Our target is a band gap of 5.041 eV for BN (wurtzite), within 0.010 eV, and the setting to vary is the biaxial strain in the (0001) plane. Each run is a PBEsol calculation in VASP. Any answer has to come from a short list, since runs are available at -0.75, 0, +0.75 and +1.5 % and nowhere in between.

A first calculation at 0 % comes out at 4.949 eV. Too low, then. Since one result says nothing about the direction of change, a further run follows at +1.5 %, producing 5.074 eV. The runs at 0 % and +1.5 % fall either side of the target, so +0.75 %, lying between them, comes next. The result is 5.015 eV. The target of 5.041 eV falls in the gap between two neighbouring settings, +0.75 % and +1.5 %, and neither result is within the tolerance. The search therefore stops with +0.75 % as the closest, at 5.015 eV. Drawing a straight line between the two results suggests the target would be met at about +1.08 %.